We have 9 crystals of space group P3m1. We want one with a bulk modulus of 159 GPa, give or take 10 GPa. Each candidate is calculated in turn, using MACE-MPA-0 in MACE. The table below lists the mean nearest-neighbour distance for each candidate. These values come from earlier calculations.

| candidate | mean nearest-neighbour distance (Å) |
|---|---|
| SnPb2SeS2 | 2.984 |
| Rb2KTa2NbO9 | 2.111 |
| ReWMoO9 | 1.873 |
| Sc2AlInN4 | 2.033 |
| TaCrMo2N4 | 2.151 |
| ZrTaNb4N6 | 2.235 |
| Fe2NiCu | 2.530 |
| Zn5Hg3S8 | 2.395 |
| MgCd3Se2S2 | 2.594 |

We can use a trend seen in crystals of space group P3m1. Those with a larger mean nearest-neighbour distance mostly have a lower bulk modulus.

We begin with Sc2AlInN4. Its calculated bulk modulus is 142 GPa.

With the result below the target, the search moved to ReWMoO9, whose mean nearest-neighbour distance is smaller at 1.873 Å, and obtained 162 GPa.

This crystal is the one we were looking for.